**Screening of crystals of space group Fmm2 that contain germanium for a target shear modulus**

A shear modulus of 175 GPa, within 6 GPa, is the target for a search among 8 crystals of space group Fmm2 that contain germanium. The calculations use MACE-MPA-0 in MACE, one candidate after another.

The following table lists the volume per atom for every candidate, taken from earlier calculations.

```
candidate   volume per atom (Å³)
Ta10Si3Ge3                 16.16
Ta10SiGe5                  16.40
Si2GePb2C3                 16.59
W3SiGe5                    15.13
BaCuGe3                    22.04
W5Si9Ge                    13.67
Si2Ge3Pb2C                 22.71
Si2Ge3Sn2C                 21.42
```

For crystals of space group Fmm2 that contain germanium, earlier results link a larger volume per atom to a lower shear modulus in most cases. The choice of the next candidate follows this trend.

1. The calculation for Ta10SiGe5 comes first and yields 114 GPa.
2. Since the value lies below the target, W5Si9Ge is chosen next for its smaller volume per atom of 13.67 Å³. It yields 194 GPa.
3. The last two results, joined by a straight line, call for a volume per atom near 14.32 Å³. Among those left, W3SiGe5 (15.13 Å³) is closest. It gives 135 GPa.

No untried candidate has a volume per atom between 13.67 Å³ and 15.13 Å³, the range in which the results and the search rule place the wanted crystal. The search therefore stops without a find. Of the crystals computed, W5Si9Ge came closest, at 194 GPa.